### Tuning the density of Fe2Co3Ni6Pt (Pm) by biaxial strain in the (010) plane

The task is to find the biaxial strain in the (010) plane at which the density of Fe2Co3Ni6Pt (Pm) reaches 10.232 g/cm³, within 0.010 g/cm³. This is determined by calculations with EAM in LAMMPS. Calculations are available only at the following settings: -2, -1, 0, +1 and +2 %.

The search starts at 0 %, with a result of 10.337 g/cm³. The current result is too high. Since stretching a crystal usually lowers its density, the next run uses +1 %, on the side this indicates. It gives 10.278 g/cm³. The linear estimate is +1.8 %. The next run is therefore at +2 %, and it gives 10.235 g/cm³. This is within the tolerance, and the search ends.